We want a crystal with a band gap of 4.90 eV, give or take 0.10 eV, from a set of 15 crystals of space group P31m. Each candidate gets its own LDA calculation in VASP.

The mean atomic mass of every candidate is already known and listed below.

```
candidate	mean atomic mass (u)
Sc3Al3Ga5BN12	31.0
B6As2PN3	24.0
TaPbSeS	124.8
MgZn3Sn2Se6	77.6
Cd2Hg3PbSe3S3	113.9
Al3In3SbAs2P3	65.8
AlB5N6	13.8
Al5InSb6	81.7
HfWN	125.4
MgZn3Pb2Se6	92.4
AlIn5N6	57.1
HfWCN	97.1
Ta3Pb3SeS5	117.0
Mg6Te2SeS3	48.0
Zn6Te3Se2S	80.4
```

In earlier results for crystals of space group P31m, the band gap was mostly smaller where the mean atomic mass was higher. This helps decide which candidate to try. First up is Al5InSb6, with a band gap of 0.84 eV. The result is too low. We move to AlB5N6, whose mean atomic mass is lower at 13.8 u, and get 4.89 eV. This is the one. No further candidates are needed.